### Matching a wanted volume per atom within crystals of space group Imm2

The aim here is to find, among 11 crystals of space group Imm2, one with a volume per atom of 12.837 Å³ to within 0.700 Å³. Each candidate gets its own r2SCAN calculation in VASP 6.6.1, one after the other. For guidance we have the mean atomic mass of all candidates, as follows:

| candidate | mean atomic mass (u) |
|---|---|
| Ti2Cr2CuAgS8 | 44.83 |
| Sc3AlN4 | 27.23 |
| Al3Ga2Sb5 | 82.92 |
| Cd3SeS2 | 80.05 |
| Na2Bi2S3O | 72.01 |
| KAlRu2O6 | 36.42 |
| Ga5As4P | 67.93 |
| LaSc3S6 | 46.61 |
| GaB2P3 | 30.71 |
| Cd4HgTe3Se2 | 119.10 |
| Si4GeC | 32.83 |

For crystals of space group Imm2, past results suggest that a larger volume per atom usually comes with a higher mean atomic mass. We pick candidates with that in mind.

1. First up is Cd4HgTe3Se2, with a volume per atom of 32.718 Å³.
2. That is too high, so we moved to a crystal with a lower mean atomic mass: Si4GeC, at 32.83 u. It gives 16.931 Å³.
3. The value is too high, so we went for Sc3AlN4, which has a lower mean atomic mass of 27.23 u. It gives 12.597 Å³.

With that, we have found the crystal we wanted, and no further candidates need checking.